Among 14 crystals of space group P4mm that contain nitrogen, we seek one with a density of 6.7 g/cm³ within 0.3 g/cm³. The density is calculated for one candidate at a time with PBEsol in the unnamed plane-wave code. For every candidate, the mean atomic mass is available beforehand and is summarized in the table.

| candidate | mean atomic mass (u) |
|---|---|
| Hf2TaWN2 | 124.96 |
| Nb2CrWN2 | 74.94 |
| HfTiCN | 63.09 |
| TiNbCN | 41.70 |
| Ta2CrRuN2 | 90.50 |
| V2CrWN2 | 60.96 |
| TaWMo2N2 | 97.45 |
| Ta2SeSN2 | 83.49 |
| Hf2CrWN2 | 103.47 |
| TiMoCN | 42.46 |
| HfTi2MoN4 | 53.28 |
| HfTi3CN3 | 47.02 |
| Ti2TaWN2 | 81.42 |
| Ta2CrWN2 | 104.29 |

Among crystals of space group P4mm that contain nitrogen, previous calculations indicate that a higher mean atomic mass generally accompanies a higher density, and the selection is made accordingly.

The first candidate is HfTi3CN3, with a calculated density of 7.7 g/cm³.

With the result too high, TiNbCN is selected for its lower mean atomic mass (41.70 u). Its calculated value is 6.8 g/cm³.

This crystal is therefore the one sought, and the search ends after two runs.